Finding a wanted minimum direct gap among crystals of two elements

The task is to find, among 12 crystals of two elements, a crystal whose minimum direct gap is 2.928 eV to within 0.100 eV. I run r2SCAN+D4 calculations in VASP 6.6.1 for one candidate after another. The table shows the volume per atom of the candidates, taken from earlier calculations.

| candidate | volume per atom (Å³) |
|---|---|
| BaO (NiAs type) | 20.367 |
| BaO2 (I4/mmm) | 16.439 |
| InTe (P-6m2) | 36.296 |
| AlP (wurtzite) | 20.305 |
| BAs (zinc blende) | 13.560 |
| K2O (antifluorite) | 21.349 |
| NaF (rock salt) | 11.878 |
| BaO (rock salt) | 21.123 |
| MgCl2 (P-4m2) | 26.237 |
| MgO (zinc blende) | 11.755 |
| AlSe (C2/m) | 26.580 |
| Rb2Se (antifluorite) | 43.097 |

For crystals of two elements, earlier results suggest that the minimum direct gap is mostly smaller where the volume per atom is larger. I let this guide the search. I begin the search with MgO and obtain a minimum direct gap of 4.387 eV. The result lies above the target. Next I take AlP, with a larger volume per atom of 20.305 Å³, and obtain 2.963 eV. This is the crystal I was looking for, so the search ends here.